The aim is the strain along [1-100] under uniaxial stress giving Ti7CN6 (R-3m) a volume per atom of 9.55 Å³, within 0.01 Å³, found by r2SCAN calculations in the unnamed code. Values exist only at -3.6, -2.4, -1.2 and 0 %, with no intermediate settings.

A first calculation at 0 % yields 9.57 Å³.

It is known that stretching a crystal usually gives it more volume. As the value obtained so far is too high, -1.2 % is chosen next and yields 9.51 Å³.

The search finds no suitable setting. Results for -1.2 % and 0 %, which are neighbours, bracket 9.55 Å³ without either falling within the tolerance. Interpolating linearly between them gives about -0.4 %, while the closest actual setting is 0 %, at 9.57 Å³.